I want the strain along [0001] under uniaxial stress at which CoNi2Si6 (P-3m1) has a volume per atom of 13.226 Å³, to within 0.005 Å³. The runs are SevenNet-0 calculations in SevenNet. Runs are possible at -2.4, -1.2, 0, +1.2 and +2.4 % only, so I have to work with those points.

First run at 0 %: 13.199 Å³.

The value so far is too low. Since stretching a crystal usually gives it more volume, I moved to +1.2 %, which gives 13.225 Å³. The result matches the target of 13.226 Å³ closely enough, so I end the search.